To pin down the biaxial strain in the (0001) plane at which Al3GaO6 (R3) had a volume per atom of 9.19 Å³, within 0.02 Å³, a series of PET-OMat-S runs was made in UPET. Only a fixed set of settings was available for the simulations: -1, 0, +1 and +2 %.

At 0 %, the starting point, the result was 9.07 Å³.

With the current value too low, the search drew on a basic fact: stretching a crystal usually gives it more volume. Following it, the next run was made at +1 % and gave 9.20 Å³. At +1 %, with 9.20 Å³, the target of 9.19 Å³ was met. The search took two runs.